Using UPET with PET-OMat-S, the maximum zone-centre phonon frequency without LO shift is calculated for candidates from 12 crystals that contain indium, one at a time, until one reaches 1015.51 cm⁻¹ within 20.00 cm⁻¹.

The volume per atom of each candidate is known from earlier calculations and is listed below.

| candidate | structure | volume per atom (Å³) |
|---|---|---|
| In5As3P2 | R3m | 28.348 |
| InAgAu2Sn | P3m1 | 22.762 |
| InAlN2 | P3m1 | 13.249 |
| Sc3In2N5 | I4/mmm | 12.148 |
| Ti2InW | P4/mmm | 17.731 |
| In2B3P2N3 | Cm | 11.898 |
| ScTiInC | P-6m2 | 16.813 |
| In3BSbP3 | P3m1 | 24.548 |
| InCu6Sn | Pmm2 | 15.388 |
| InAu4Sb | R3 | 20.807 |
| GaIn3Sb4 | R3m | 34.969 |
| CeIn2As2 | P-3m1 | 26.783 |

For crystals that contain indium, previous results indicate that the maximum zone-centre phonon frequency without LO shift is mostly lower where the volume per atom is larger, and the search makes use of this.

CeIn2As2 is taken first, and its maximum zone-centre phonon frequency without LO shift is 152.71 cm⁻¹. Since the result is below the target, In2B3P2N3 is chosen next for its smaller volume per atom of 11.898 Å³. Its result is 1016.03 cm⁻¹. The result is within tolerance of the target, which identifies this as the crystal sought.